Calculations with r2SCAN in the unnamed plane-wave code are made for one candidate at a time to find which of 11 crystals that contain sulfur has a transverse speed of sound of 2.96 km/s to within 0.06 km/s.

The known mean atomic mass of each candidate is listed below.

| candidate | mean atomic mass (u) |
|---|---|
| Cd3TeSeS (P3m1) | 96.0 |
| MgAg2SnTe3S (Cc) | 96.7 |
| Li2In4Bi2SeS3 (C2) | 88.9 |
| Ga2CuPSeS (C222_1) | 57.5 |
| InCuTeS (P1) | 84.5 |
| Zn2CdHgS4 (P3m1) | 71.5 |
| RuS2 (Pa-3) | 55.1 |
| Cu3AgSO (R3m) | 57.8 |
| Cd5Se2S3 (I-4m2) | 81.6 |
| Hg4SeS3 (P3m1) | 122.2 |
| BeCd2Se2S (I-4m2) | 70.6 |

For crystals that contain sulfur, earlier results link a higher mean atomic mass to a mostly lower transverse speed of sound. The next candidate is chosen on that basis.

The first candidate is BeCd2Se2S. Its transverse speed of sound comes out as 2.16 km/s.

Below target. The next candidate, Ga2CuPSeS, has a lower mean atomic mass of 57.5 u and returns 2.94 km/s.

This crystal meets the target, and no further candidates need to be checked.